Which of 9 crystals of space group P-4m2 has an estimated Vickers hardness of 5.5 GPa, within 0.3 GPa, is settled here by calculating the candidates one after another with PET-MAD-S 1.6 in UPET.

Listed in the following table is the bulk modulus of each candidate, as obtained in earlier calculations.

```
candidate    bulk modulus (GPa)
Ga2PN                       123
B2PN                        228
GaBP2                       118
GaInN2                      160
Al2PN                       134
Al2In4Sb4PN                  58
GaInP2                       71
Si3Sn                        72
AlGa3P4                      79
```

Within crystals of space group P-4m2, earlier results show that the estimated Vickers hardness is mostly higher where the bulk modulus is higher. This tendency guides the selection. A first calculation for Si3Sn yields 6.3 GPa. The result is too high, so the next candidate should have a lower bulk modulus: GaInP2, at 71 GPa, which gives 6.0 GPa. Too high a result points to a lower bulk modulus, and Al2In4Sb4PN, at 58 GPa, is calculated next, yielding 3.9 GPa. After three runs, the search ends without a match. Going by the results so far and the rule that guided the search, the wanted crystal should have a bulk modulus between 58 GPa and 71 GPa, yet none of the untried candidates falls in that range. The closest result was that of GaInP2, with 6.0 GPa.